Among 11 crystals of two elements, which one reaches a minimum direct gap of 3.46 eV, to within 0.20 eV? Candidates are calculated one by one with revPBE in Quantum ESPRESSO.

The mean nearest-neighbour distance of each candidate is known from earlier calculations and is listed below.

```
candidate	structure	mean nearest-neighbour distance (Å)
BeS	zinc blende	2.1261
SiO2	P3_221	1.6284
InP	zinc blende	2.5968
SrS	rock salt	3.0560
GaP	wurtzite	2.3952
GeO2	P3_221	1.7662
InP	wurtzite	2.5924
BN	zinc blende	1.5722
ZrO2	P4_2/nmc	2.0764
SnO2	rutile	2.0968
HfO2	P4_2/nmc	2.0749
```

Among crystals of two elements, the mean nearest-neighbour distance and the minimum direct gap have mostly moved in opposite directions in earlier results: where the mean nearest-neighbour distance is larger, the minimum direct gap is usually smaller. The search uses this as a guide.

SrS is calculated first and gives 3.14 eV. The value falls short, so I move to InP (zinc blende), where the mean nearest-neighbour distance is smaller (2.5968 Å). It gives 0.43 eV. The result for InP (zinc blende) goes against the guide, so mean nearest-neighbour distance cannot be the only factor. The search continues from here. Since the value is too low, a smaller mean nearest-neighbour distance is needed. SnO2 has 2.0968 Å and gives 0.64 eV. Too low, so I pick SiO2, whose mean nearest-neighbour distance is smaller at 1.6284 Å. Its result is 6.16 eV. A straight line through the last two results puts the target at a mean nearest-neighbour distance of about 1.8575 Å. Of those left, GeO2 comes nearest (1.7662 Å). It gives 3.41 eV. The target is met by GeO2, with 3.41 eV, after five runs in all.